The task is to find the pressure at which the basal-plane Drude plasma energy of TaS2 (CdI2 type) reaches 5.656 eV, within 0.020 eV. This is determined by calculations with PBE+D3(BJ) in VASP 6.6.1. Runs are limited to 0, 2, 4 and 8 GPa.

Run 1 at 8 GPa gives 5.995 eV. Run 1 was made at an extreme setting. Its result exceeds the target, which leaves the settings on one side as the only candidates. 4 GPa follows and yields 5.845 eV. A straight line through the last two points meets the target at about -1.0 GPa, so the next run is at 0 GPa, the nearest available setting. It gives 5.661 eV. This meets the target of 5.656 eV within the tolerance, and the search stops here.